# Finding a crystal with the right transverse speed of sound among crystals that contain sulfur

Here there are 8 crystals that contain sulfur, and the goal is the one whose transverse speed of sound comes to 1.226 km/s, within 0.030 km/s. Each candidate is calculated separately with CHGNet 0.3.0+D3(BJ), using the chgnet package.

We already know the mean atomic mass of all the candidates:

```
candidate    structure  mean atomic mass (u)
CdS        zinc blende                  72.2
ZnCdSeS           P3m1                  72.2
Cd4TeS3          P-43m                  84.2
MgZnSeS           P3m1                  50.2
Mg2SeS             R3m                  39.9
Hg2SeS             R3m                 128.1
Cd4Te3S          P-43m                 108.1
Zn2SeS             R3m                  60.4
```

Among earlier results for crystals that contain sulfur, those with a higher mean atomic mass mostly have a lower transverse speed of sound, so that is what guides the choice here.

We start with Zn2SeS, and its transverse speed of sound comes out as 1.760 km/s. The result is too high, so a crystal with a higher mean atomic mass comes next: Cd4TeS3, with a mean atomic mass of 84.2 u. It gives 1.220 km/s. With that result, close to 1.226 km/s, this crystal is the one the search was looking for.